This entry determines the shear strain between [11-20] and [0001] at which ScGaIn2O6 (R3) attains a mean nearest-neighbour distance of 2.0317 Å, within a tolerance of 0.0005 Å. The calculations use PET-OMat-S+D3(BJ) and were run in UPET 0.3.1. The available settings are restricted to 0, +1.8, +3.6 and +5.4 %, and no intermediate values can be computed.

The initial run is made at 0 %. It gives 2.0413 Å. The search began at a setting at the edge of the range, where the value proved too high. This leaves settings on a single side, of which +3.6 % comes next. Its result is 2.0352 Å. According to a straight line through the last two points, the target lies at about +5.7 %. Of the available settings, +5.4 % is nearest. It yields 2.0320 Å. This result agrees with the target of 2.0317 Å within the tolerance, and the search ends after three runs.